We want the strain along [11-20] under uniaxial stress at which the band gap of Zn3Cd3SeS5 (P3m1) comes to 2.19 eV, give or take 0.01 eV. Calculations with HSE06@PBE in GPAW should tell us. All structures used here come from an earlier relaxation with PBEsol. The choice is restricted to the settings we can actually run, which are 0, +1, +2 and +3 %.

Our first run is at 0 %. It comes out at 2.22 eV.

Too high at the very first setting, which was already at the edge of the range. So the search can only continue on one side, and +1 % is the next stop. It returns 2.19 eV. Close enough to the target of 2.19 eV, so we are done after two runs.